# Searching crystals of the NiAs type for a given lattice parameter a

Which of these 10 crystals of the NiAs type has a lattice parameter a of 4.01 Å, within 0.06 Å? We find out by calculating lattice parameter a for one candidate after another with PBEsol in Quantum ESPRESSO 7.5.

The table below gives the mean atomic mass for all candidates, known in advance.

```
candidate  mean atomic mass (u)
MoSb                      108.9
VN                         32.5
TiSb                       84.8
NbAs                       83.9
VP                         41.0
VAs                        62.9
NbTe                      110.3
TiAl                       37.4
CoAs                       66.9
VS                         41.5
```

So to pick the next candidate, we lean on what earlier results show for crystals of the NiAs type: those with a higher mean atomic mass mostly have a larger lattice parameter a.

1. Starting with MoSb, the result is 4.30 Å.
2. The value being too high, the search turns to TiSb, which has a lower mean atomic mass (84.8 u). Its calculated value is 3.98 Å.

This crystal fits, and the search ends after two runs.